Calculations with PBEsol, performed in VASP 6.6.1, are used to determine the strain along [001] under uniaxial stress at which TiPd3 (Cu3Au type) attains a volume per atom of 14.515 Å³, within 0.007 Å³. The setting can take only the values -1.6, -0.8, 0, +0.8 and +1.6 %, and no others are available for calculation.

A first calculation at 0 % gives a value of 14.444 Å³.

At this stage the result was too low. It is known that stretching a crystal usually gives it more volume. Accordingly, the search moved to +0.8 %, where the calculated value was 14.480 Å³.

The straight line through the two most recent points crosses the target at about +1.58 %. A run at +1.6 %, the nearest available setting, gives 14.520 Å³.

As this is within the tolerance of the target value, no further runs were made. The search required three runs.

The runs described above are listed in the following table in the order in which they were carried out.

\begin{tabular}{lr}
\hline
strain (\%) & volume per atom (Å³) \\
\hline
0 & 14.444 \\
0.8 & 14.480 \\
1.6 & 14.520 \\
\hline
\end{tabular}